Identifying which of the crystals of space group P-43m that contain germanium meets a set elastic constant C11

This search looked for a crystal among 8 crystals of space group P-43m that contain germanium whose elastic constant C11 was 126.37 GPa to within 6.00 GPa. Each candidate was calculated separately with PET-OMAD-S in UPET.

The following values of volume per atom, one per candidate, came from earlier calculations.

```
candidate,volume per atom (Å³)
Si3Ge5,21.6
GeSn4C3,18.7
Ge7Sn,24.2
Ta4GeC3,15.9
Ti4GeC3,15.0
Si5Ge3,20.9
SiGe7,22.4
Ge3C5,10.1
```

The choice was guided by earlier results for crystals of space group P-43m that contain germanium: in most of them, a larger volume per atom came with a lower elastic constant C11.

The first candidate was Ge7Sn, with an elastic constant C11 of 91.54 GPa.

The result was below the target, so the next candidate had a smaller volume per atom. This was SiGe7 (22.4 Å³), which gave 106.44 GPa.

A straight line through the last two results put the target at a volume per atom of about 20.0 Å³. Of the remaining candidates, Si5Ge3 came nearest, with 20.9 Å³, and it gave 124.91 GPa.

This crystal was accepted as the one sought, which ended the search.